In this exercise we look for the biaxial strain in the (001) plane at which BaAl4 (I4/mmm) has a mean nearest-neighbour distance of 2.831 Å, within 0.002 Å. The calculations are done with LDA in VASP 6.6.1. The setting cannot be varied freely here, because results can be obtained at 0, +1.5, +3 and +4.5 % and at no other values.

The first run, at +3 %, gives 2.842 Å. So far the value is too high. Since stretching a crystal usually moves its atoms apart, the next setting should lie on the side that corrects this, and we therefore try +1.5 %, which gives 2.832 Å. The result lies within the tolerance, and the search for 2.831 Å is complete after two runs.